Candidates: 9 crystals that contain gallium. Wanted: a minimum direct gap of 1.201 eV, tolerance 0.100 eV. The minimum direct gap is computed candidate by candidate with HSE06@PBE in GPAW. The crystal structures were relaxed beforehand with r2SCAN. The table lists the mean atomic mass of all candidates, known beforehand.

| candidate | structure | mean atomic mass (u) |
|---|---|---|
| GaAlSb2 | Cm | 85.06 |
| Al4GaSb5 | Imm2 | 78.65 |
| AlGa4InN6 | P3m1 | 42.06 |
| GaInAsP | Cm | 72.61 |
| AlGa2N3 | I-4m2 | 34.74 |
| AlGa4BN6 | P3m1 | 33.39 |
| Ga2HgSe4 | I-4 | 93.70 |
| SrGaSiH | P3m1 | 46.61 |
| Al3Ga3Sb4As2 | Cm | 77.25 |

Among crystals that contain gallium, a higher mean atomic mass mostly goes with a smaller minimum direct gap. This is known from earlier results. The search uses it to pick candidates.

1. Starting candidate: AlGa4BN6, with 3.793 eV.
2. Too high. So the next pick has a higher mean atomic mass. GaAlSb2, with 85.06 u, gives 1.149 eV.

This is the crystal that was looked for. The search ends here.